Calculations with SevenNet-l3i5+D3(BJ) in SevenNet were used to find the strain along [010] under uniaxial stress at which TaNbO5 (C2/m) attains a mean nearest-neighbour distance of 1.9273 Å, within 0.0010 Å. Runs are restricted to the settings -3.6, -2.4, -1.2 and 0 %.

Initially, a value of 1.9434 Å was obtained at 0 %.
The result up to this point was too high. This, together with the fact that stretching a crystal usually moves its atoms apart, led to -2.4 % being calculated next, and 1.9181 Å was obtained.
A linear estimate from the last two runs places the target near -1.5 %. The run was made at -1.2 %, the closest setting available, and gave 1.9278 Å.
This result is within the tolerance, so the search was concluded.

In the following table, each run is listed in the order of its execution.

```
strain (%)  mean nearest-neighbour distance (Å)
0                                        1.9434
-2.4                                     1.9181
-1.2                                     1.9278
```